For Al5AgWMo (P4/mmm) I look for the biaxial strain in the (100) plane that brings the density to 7.08 g/cm³ within 0.01 g/cm³. The runs are r2SCAN calculations done in VASP 6.6.1. I can only run calculations at the following settings: 0, +1.2, +2.4 and +3.6 %.

The run at +3.6 % comes first and gives 6.83 g/cm³. The value so far is too low. Since stretching a crystal usually lowers its density, I move to +1.2 %, which gives 7.00 g/cm³. From the last two runs, a straight line points to about +0.1 %. At 0 %, the nearest available setting, the result is 7.09 g/cm³. This is within the tolerance, so I stop here.